**Screening crystals that contain lithium for a target maximum zone-centre phonon frequency without LO shift**

The task here is to pick out, from 12 crystals that contain lithium, one with a maximum zone-centre phonon frequency without LO shift of 328 cm⁻¹ to within 7 cm⁻¹. The maximum zone-centre phonon frequency without LO shift is calculated one crystal after another, using PBE in GPAW 26.7.0.

From earlier calculations, the mean nearest-neighbour distance of each candidate is already known:

```
candidate           mean nearest-neighbour distance (Å)
Li2La (P6/mmm)                                   3.1420
LiAlTe2 (I-42d)                                  2.6824
BaLi2Se2 (I4/mmm)                                2.7645
Cs2LiLuCl6 (Fm-3m)                               2.8343
K5LiSe3 (P-62m)                                  2.9484
LiGa2Ni (Heusler)                                2.5700
KLiTe (P4/nmm)                                   3.0986
LiAlS2 (R3m)                                     2.2471
Li2TaNbS6 (R3)                                   2.3755
LiGa2Ir (Heusler)                                2.6422
LiGa3 (Cu3Au type)                               2.8915
Li2LaGa (Heusler)                                2.9929
```

Guide for the choice: in earlier results for crystals that contain lithium, those with a larger mean nearest-neighbour distance mostly have a lower maximum zone-centre phonon frequency without LO shift.

The first run is for BaLi2Se2: 377 cm⁻¹. The result is above the target, so the next candidate should have a larger mean nearest-neighbour distance. K5LiSe3 has 2.9484 Å and comes out at 378 cm⁻¹. With K5LiSe3, the result moved off target despite its mean nearest-neighbour distance. The search goes on. Since the value is above the target, KLiTe is chosen for its larger mean nearest-neighbour distance of 3.0986 Å. Its result is 325 cm⁻¹. That is the one. Finished after three runs.